For AlIn2B5N8 (P3m1), the biaxial strain in the (0001) plane is varied until the in-plane stress comes within 0.90 GPa of −9.72 GPa. All runs use PBE in Quantum ESPRESSO. No setting other than -2, -1, +1 and +2 % is open for a run.

First run: 8.15 GPa at +2 %. The last result was too high. The choice of the next setting follows from the fact that more stretching needs more tensile stress. That setting is +1 %. It yields 4.26 GPa.

By a straight line through the last two results, the target lies at about −2.6 %. −2 % is the nearest setting that can be used. It gives −9.74 GPa. The search ends here, after three runs. The result is within the tolerance.